Among 10 crystals of space group Amm2, which one has an electronic permittivity of 4.484? The tolerance is 0.200. Candidates are calculated one after another with PBEsol in VASP 6.6.1. Earlier calculations give the minimum direct gap for every candidate. The following table lists them.

```
candidate  minimum direct gap (eV)
SrCaTi2O6                     2.40
KLaHf2O6                      3.71
CsRbAg4I6                     2.16
CaTiO3                        2.79
ZrGePb2O6                     2.39
HfTiSn2O6                     1.92
LiNbO3                        3.27
AlGa2InP4                     1.31
K5PS4Cl2                      2.79
HfSi3C4                       1.60
```

Earlier results indicate a rule for crystals of space group Amm2. Those with a larger minimum direct gap mostly show a lower electronic permittivity. The search relies on this rule. The first candidate is HfTiSn2O6. Its electronic permittivity comes out as 6.735. The target is lower than this result. A candidate with a larger minimum direct gap is therefore chosen. CaTiO3, at 2.79 eV, gives 5.751. The value is above the target. The next candidate needs a larger minimum direct gap. LiNbO3 has 3.27 eV and gives 4.926. A straight line through the last two results puts the target at a minimum direct gap of about 3.53 eV. Of the crystals left, KLaHf2O6 comes nearest with 3.71 eV, and it gives 4.566. This matches the target of 4.484 within the tolerance. It is the crystal that was sought.